# Biaxial strain in the (0001) plane and the mean nearest-neighbour distance of MoN (NiAs type)

The target was a mean nearest-neighbour distance of 2.1896 Å, within 0.0005 Å, for MoN (NiAs type), to be reached by choosing the biaxial strain in the (0001) plane. The calculations were done with PET-OMat-S in UPET 0.3.1. The settings open to the runs were limited to 0, +0.5, +1 and +1.5 %.

The starting point was 0 %, where the value came out as 2.1788 Å. At this point the result was too low. It is known that stretching a crystal usually moves its atoms apart, so the search moved to +1 %. This gave 2.1859 Å. A straight line through the last two runs reached the target at about +1.52 %. The nearest available setting was +1.5 %, which gave 2.1895 Å. The result matched the target of 2.1896 Å within the tolerance, and no further runs were made.